## Finding the biaxial strain in the (001) plane that gives CsMn2P2 (I4/mmm) a target mean nearest-neighbour distance

Using CP2K 2026.2 at the LDA level, we searched for the biaxial strain in the (001) plane giving CsMn2P2 (I4/mmm) a mean nearest-neighbour distance of 2.4890 Å, within 0.0008 Å. We can carry out calculations at -1.6, -0.8, 0, +0.8 and +1.6 %, and at no other settings.

Starting at +0.8 %, we obtain 2.4947 Å. So far the result is too high, and stretching a crystal usually moves its atoms apart. That points to -0.8 %, which gives 2.4870 Å. The target is enclosed by -0.8 % and +0.8 %. A run at 0 %, between them, yields 2.4908 Å. The search ends without a match. The results for -0.8 % and 0 %, which are neighbours, bracket 2.4890 Å, yet both fall outside the tolerance. 0 % comes closest with 2.4908 Å. Linear interpolation puts the target at about -0.38 %.